Task: among 10 crystals that contain platinum, find one with a Fermi velocity of 4.34 ×10⁵ m/s, within 0.10 ×10⁵ m/s. Method: rSCAN. Program: GPAW 26.7.0. One candidate per run. The structures used here come from a relaxation with r2SCAN. That step came first. For every candidate, the mean atomic mass is known in advance. It is listed below.

```
candidate,mean atomic mass (u)
PtO2 (fluorite),76
NbPt (CsCl type),144
Pt3Rh (Cmmm),172
PtRuW2 (Pmm2),166
PtGe2 (I4/mmm),113
NbPt (Pmma),144
PdPt3 (Cmmm),173
PtGe2 (P6/mmm),113
ZrTaZnPt (P4mm),133
CuPt3 (Cmmm),162
```

Guide for the search: in earlier results for crystals that contain platinum, the Fermi velocity is mostly lower where the mean atomic mass is higher.

Start with CuPt3. The run gives 5.22 ×10⁵ m/s. The last result is too high, so the search moves to a higher mean atomic mass. Pt3Rh (172 u) gives 3.35 ×10⁵ m/s. A straight line through the last two results puts the target at a mean atomic mass of about 167 u. Closest among those left is PtRuW2 (166 u), which gives 4.38 ×10⁵ m/s. It meets the target of 4.34 ×10⁵ m/s within the tolerance. The search stops after three runs.